Using PBE in VASP 6.6.1, we look for the share of S replaced by Te at which the density of LaSO (Cmce) comes to 5.3 g/cm³, with a tolerance of 0.1 g/cm³. Our runs are limited to the settings 0, 25, 50, 75 and 100 %.

We begin with a run at 50 %, which gives 6.0 g/cm³. This is too high, and one run does not show which way to move, so we make a second run at 100 %. It gives 6.5 g/cm³. We are moving away from the target, so the next run uses 25 %, on the other side, and gives 5.6 g/cm³. From a linear estimate based on the last two runs, we expect the target near 0 %. We run at 0 %, the closest available setting, and obtain 5.3 g/cm³. Since the value is within the tolerance, the search ends.